Among 12 crystals that contain indium, which one comes to a band gap of 0.615 eV, within 0.060 eV? To find out, rSCAN calculations are run in VASP, one crystal at a time. The crystal structures were relaxed beforehand with r2SCAN, a different method from the one used for these values. Each candidate's mean atomic mass is known beforehand:

```
candidate	mean atomic mass (u)
AlIn2SbP2 (P3m1)	73.39
AlGaIn2As2N2 (Pm)	63.03
AlInO3 (Cm)	37.96
AlGaIn2Se4 (I-42m)	80.28
In4Se3 (R-3m)	99.46
Y6ScInN8 (P2/m)	50.33
GaIn3Cd2O8 (R-3m)	54.79
GaIn4Sb4N (Cm)	103.00
Al2GaIn5Sb2P6 (Pm)	70.45
Ga3InSbAs3 (Cm)	83.81
InCl (Cmcm)	75.13
In3AsP2 (Pmm2)	80.22
```

In previous results for crystals that contain indium, the band gap is mostly smaller when the mean atomic mass is higher. That trend guides which candidate to try. For InCl, the first candidate, the result is 1.397 eV. Since the value lies above the target, we take In4Se3, whose mean atomic mass is higher at 99.46 u. Its result is 0.000 eV. A straight line through the last two results puts the target at a mean atomic mass of about 88.75 u. Of the crystals left, Ga3InSbAs3 comes nearest, at 83.81 u, and gives 0.268 eV. Since the value lies below the target, we take In3AsP2, whose mean atomic mass is lower at 80.22 u. Its result is 0.631 eV. Since this lies within the tolerance, the search ends with this crystal.